## Volume per atom of GeSn (I-4m2) tuned by biaxial strain in the (001) plane

The question was at which biaxial strain in the (001) plane the volume per atom of GeSn (I-4m2) came to 28.94 Å³, within 0.02 Å³. This was answered by GFN1-xTB calculations in tblite 0.8.0. The runs were limited to 0, +0.8, +1.6 and +2.4 %. No other settings were possible.

Run 1 was made at 0 % and gave 28.55 Å³.

Result too low. Because stretching a crystal usually gives it more volume, the search moved to +1.6 %, which returned 28.83 Å³.

The last two results, joined by a straight line, put the target near +2.23 %. The next run was at +2.4 %, the closest available, and gave 28.95 Å³.

This result was close enough to the target of 28.94 Å³, within the tolerance, and the search was finished.